Which of 14 crystals that contain nitrogen has a density of states near the Fermi level of 0.64 states/eV per atom, within 0.01 states/eV per atom? We calculate the density of states near the Fermi level with optB88-vdW in VASP 6.6.1, one candidate at a time. From earlier calculations, we already know the mean nearest-neighbour distance of each candidate. The table below lists these values.

```
candidate          mean nearest-neighbour distance (Å)
VMoN2 (P-6m2)                                   2.1143
HfN (zinc blende)                               2.1228
TaWMoN3 (R3)                                    2.2030
NbMoN2 (P6_3/mmc)                               2.1859
TaCrN2 (P4/mmm)                                 2.1330
HfN (rock salt)                                 2.2662
TaN (zinc blende)                               2.0616
V2CN (P-6m2)                                    1.9771
Zr2HfN3 (I4/mmm)                                2.2594
Al2B2SbN3 (P-6m2)                               2.1852
Ta3W3N4 (P4mm)                                  2.1929
InN (rock salt)                                 2.3514
ZrHf3N4 (P-6m2)                                 2.2713
TiN (rock salt)                                 2.1226
```

Among crystals that contain nitrogen, a larger mean nearest-neighbour distance usually goes with a lower density of states near the Fermi level, according to earlier results. This helps us decide which candidate to try next. The first candidate is TaCrN2, and its density of states near the Fermi level comes out at 0.47 states/eV per atom. We are too low, which points to a crystal with a smaller mean nearest-neighbour distance. With 2.0616 Å, TaN fits, and it gives 0.64 states/eV per atom. This is the crystal that meets the target, found after two runs.